Which of 13 crystals that contain tin has a band gap of 0.807 eV, to within 0.100 eV? To answer this, candidates are calculated one after another with LDA in GPAW. The calculations were performed on structures that had been relaxed with PBEsol beforehand. As a basis for the selection, the table lists the previously known mean atomic mass of each candidate.

```
candidate      structure  mean atomic mass (u)
SiGeSnPb2C3           P1                 83.73
TiNbSn2O6           I4mm                 47.42
Zn4Si2GeSnO12         R3                 35.05
SiGe2SnO8           Cmmm                 35.00
Si2Sn5C             P3m1                 82.72
NiCu4PdSn2          Pmm2                 82.09
SnPb2Se3          I4/mmm                128.34
ZnCd2Sn3O6            Cm                 61.86
ZrHf2SnO8          I-42m                 57.91
BaTi2SnO6         P4/mmm                 44.78
WSn2              P6_222                140.42
SnPb3Te4             R3m                156.34
Ta3Sn              Pm-3n                165.39
```

The choice of candidates is guided by earlier results for crystals that contain tin, in which a higher mean atomic mass mostly accompanies a smaller band gap.

1. Starting with TiNbSn2O6, one obtains a band gap of 0.000 eV.
2. Since the result is too low, the search moves to a lower mean atomic mass. The candidate SiGe2SnO8, whose mean atomic mass is 35.00 u, gives 1.712 eV.
3. A straight line through the last two results puts the target at a mean atomic mass of about 41.57 u. Of the remaining candidates, BaTi2SnO6 comes closest, at 44.78 u, and gives 1.419 eV.

On the basis of the results so far and the rule that guided the search, the wanted crystal should have a mean atomic mass between 44.78 u and 47.42 u. None of the remaining untried candidates lies in that range, so the search ends here without a match. The closest result was that of BaTi2SnO6, with 1.419 eV.